To find a crystal with a density of states near the Fermi level of 0.165 states/eV per atom (within 0.030 states/eV per atom) among 12 crystals that contain iron, I ran vdW-DF-cx calculations in SIESTA, one candidate after another.

The table below gives the mean nearest-neighbour distance for each candidate, taken from earlier calculations.

```
candidate           mean nearest-neighbour distance (Å)
Fe3Ni2 (P4/mmm)                                   2.443
FePb2TeSe2 (P3m1)                                 2.894
FeNi (P4/mmm)                                     2.477
FeRh (CsCl type)                                  2.580
Fe3Pd (Cu3Au type)                                2.598
FeNi3 (Cu3Au type)                                2.475
TiFe2Sn (Heusler)                                 2.595
FeRu (CsCl type)                                  2.538
FeB3N4 (P-6m2)                                    1.553
FeNiP2S6 (C2)                                     2.150
LaFeSi (P4/nmm)                                   2.548
FeNiPdPt (Pmmm)                                   2.627
```

For crystals that contain iron, previous results suggest that where the mean nearest-neighbour distance is larger, the density of states near the Fermi level is mostly higher too. I let that guide the search.

The first candidate was FeNiPdPt, with a density of states near the Fermi level of 0.864 states/eV per atom. Since the result is above the target, I picked FeNiP2S6, whose mean nearest-neighbour distance is smaller, at 2.150 Å. It came out at 0.521 states/eV per atom. A straight line through the last two results puts the target at a mean nearest-neighbour distance of about 1.655 Å. Of those left, FeB3N4 comes nearest with 1.553 Å, and it gave 0.165 states/eV per atom. So this is the crystal in question, and the search ended after three runs.